Finding the biaxial strain in its plane that gives ZrBrN (single layer) the wanted minimum direct gap

Using PBEsol in GPAW 26.7.0, I search for the biaxial strain in its plane at which the minimum direct gap of ZrBrN (single layer) equals 1.88 eV, within 0.02 eV. All structures come from an earlier relaxation with LDA. The settings at which I am able to carry out runs are -2, -1, 0, +1 and +2 %.

The first run, at +2 %, gives 1.59 eV.

Since I began at an extreme setting and the value was too low, every remaining candidate lies on one side of it. I therefore move to 0 % and obtain 1.78 eV.

From the last two runs, a straight line suggests about −1.1 %. I take −1 %, the nearest available setting, which gives 1.88 eV.

This is within the tolerance, so the search ends here.